**Locating a crystal of specified density of states near the Fermi level among crystals that contain tantalum**

Among 10 crystals that contain tantalum, one is sought whose density of states near the Fermi level lies within 0.1 states/eV per atom of 1.1 states/eV per atom. The density of states near the Fermi level is obtained candidate by candidate from PBEsol calculations in GPAW. Values of the mean nearest-neighbour distance from earlier calculations are given for each candidate in the table below.

```
candidate  structure  mean nearest-neighbour distance (Å)
TaReMoP3         P-6                                 2.45
TaNbV2C4      P4/mmm                                 2.14
ZrTaW           Imma                                 2.84
TiTa2C3        P-3m1                                 2.19
TaNiSi2       P4/mmm                                 2.62
TaSi3C4           Pm                                 1.81
Ti2TaAl6        C222                                 2.71
Ta2AlC          R-3m                                 2.34
HfTaVC2          R3m                                 2.15
HfTa4C5         C2/m                                 2.22
```

Earlier results for crystals that contain tantalum show that those with a larger mean nearest-neighbour distance mostly have a higher density of states near the Fermi level. This guides the choice of candidate.

1. The search begins with Ta2AlC, which gives 0.6 states/eV per atom.
2. The result falls short of the target. The next candidate is therefore ZrTaW, whose mean nearest-neighbour distance is larger at 2.84 Å, and it yields 1.1 states/eV per atom.

This crystal meets the target within the tolerance and is the one sought, found after two runs.